# The volume per atom of RuAs2 (Pnnm) as a function of strain along [010] under uniaxial stress

Calculations with SevenNet-l3i5, performed in SevenNet, are used to determine the strain along [010] under uniaxial stress at which the volume per atom of RuAs2 (Pnnm) equals 17.280 Å³ to within 0.005 Å³. Calculations are available only at the following settings: -1.5, -0.75, 0, +0.75 and +1.5 %.

A first calculation is made at 0 % and returns 17.253 Å³. So far the value is too low. It is known that stretching a crystal usually gives it more volume. The search therefore moves to +0.75 %, and the result is 17.278 Å³. The target of 17.280 Å³ is thereby met within the tolerance, and the search stops here.